### Finding the thickness of a film with (010) faces that gives AlGa3SbAs3 (Cm) a set ionisation energy

Goal: an ionisation energy of 5.21 eV ± 0.01 eV for AlGa3SbAs3 (Cm), by varying the thickness of a film with (010) faces. Calculations: HSE06@PBE, GPAW. All structures had been relaxed with PBEsol first. Runs are possible only at 4.1, 6.1, 8.2 and 10.2 Å.

A first run at 8.2 Å yields 5.25 eV. This is too high. To find the direction, a second run at 6.1 Å gives 5.29 eV. That went the wrong way, so 10.2 Å is tried instead and gives 5.22 eV. This is within the tolerance of the target, so the search ends.

The table below gathers these runs in sequence.

| thickness (Å) | ionisation energy (eV) |
|---|---|
| 8.2 | 5.25 |
| 6.1 | 5.29 |
| 10.2 | 5.22 |